### Identifying a crystal of specified formation energy among crystals of four elements

Among 13 crystals of four elements, one with a formation energy within 0.100 eV/atom of −2.257 eV/atom is sought. Calculations are performed with PBEsol in VASP 6.6.1 for a single candidate at a time.

For each candidate, the mean nearest-neighbour distance is available from earlier calculations. The values are as follows.

```
candidate    structure  mean nearest-neighbour distance (Å)
NaICl2O2          Cmcm                                 2.14
CaLa2Cu2O6      I4/mmm                                 2.10
TaV2WC4           C2/m                                 2.09
Ba2LiReO6        Fm-3m                                 2.12
Cs3KPd2Cl8        Fmmm                                 2.61
K2PdPbO4         I-4m2                                 2.17
Ga3InSb2As2       P3m1                                 2.56
Zr4Sn2CN         P-3m1                                 2.47
KLiSb2F12         R-3m                                 1.96
ZnAl4SnO8         C2/m                                 1.89
LiAlSn2O6           R3                                 1.97
Fe6Co2NiPt3       Amm2                                 2.49
NaLaMoO5        P4/nmm                                 2.04
```

Among crystals of four elements, a larger mean nearest-neighbour distance has in earlier results mostly gone with a higher formation energy, and the selection is guided accordingly.

Starting with NaICl2O2, one obtains a formation energy of −0.862 eV/atom.

As the result exceeds the target, the next candidate should have a smaller mean nearest-neighbour distance. ZnAl4SnO8, at 1.89 Å, is chosen and yields −2.308 eV/atom.

This result matches the target within the tolerance, so the crystal is the one being looked for. The search required two runs.